### Target volume per atom for ZrTa7C8 (I4/mmm): a search over biaxial strain in the (001) plane

Question: what biaxial strain in the (001) plane gives ZrTa7C8 (I4/mmm) a volume per atom of 11.078 Å³, within 0.040 Å³? The runs below use MACE-MPA-0 as implemented in MACE 0.3.16. Runs are available at -2.4, -1.2, 0, +1.2 and +2.4 % and at no other settings.

Run one, at 0 %: 11.366 Å³. So far the result is too high. Because stretching a crystal usually gives it more volume, the next run used -1.2 %. It gives 11.167 Å³. Right direction, but too short a step. I continue to -2.4 % and get 10.971 Å³. I stop here without a hit. The target, 11.078 Å³, falls between the results for the adjacent settings -2.4 % and -1.2 %, and neither result is close enough. I record -1.2 % as the closest, with 11.167 Å³, and a linear estimate of about -1.7 % for the point where 11.078 Å³ would be reached.